# Which of the crystals of space group P6/mmm has the wanted volume per atom

The target is a volume per atom of 11.6 Å³, within 0.6 Å³, among 10 crystals of space group P6/mmm. Each candidate's volume per atom is calculated in turn with PBE in VASP 6.6.1. The candidates and their known mean atomic masses are as follows.

```
candidate   mean atomic mass (u)
B5C2                          11
Zn2SbO3                       50
LiH5                           2
Nb2SiO                        57
Ca3Ru2Te                      75
NaHf3NbBi3                   160
CdS3                          52
Si6Ge                         34
CdSb2O2                       78
Mn2AlCu3                      55
```

In earlier results for crystals of space group P6/mmm, the volume per atom was mostly larger where the mean atomic mass was higher. I took this as the guide for the search.

1. CdS3 comes first. The calculation gives 24.6 Å³.
2. That is too high, so the next candidate has a lower mean atomic mass: LiH5, at 2 u. It gives 11.3 Å³.

That meets the target of 11.6 Å³, and the search stops after two runs.